**The strain along [0001] under uniaxial stress at which MgZnCdO3 (P3m1) attains a given density**

The question is at which strain along [0001] under uniaxial stress the density of MgZnCdO3 (P3m1) reaches 5.20 g/cm³, within 0.01 g/cm³. Calculations with PET-OMAD-S in UPET 0.3.1 answer it. Runs could be performed at 0, +1.5, +3 and +4.5 % and at no other settings.

The first run, at +4.5 %, gives 5.17 g/cm³. It is known that stretching a crystal usually lowers its density. As the current value is too low, the next run uses +1.5 % and gives 5.23 g/cm³. A straight line through the last two runs reaches the target at about +3.0 %. The nearest available setting, +3 %, gives 5.20 g/cm³. The search thus ends after three runs, the target of 5.20 g/cm³ being met within the tolerance.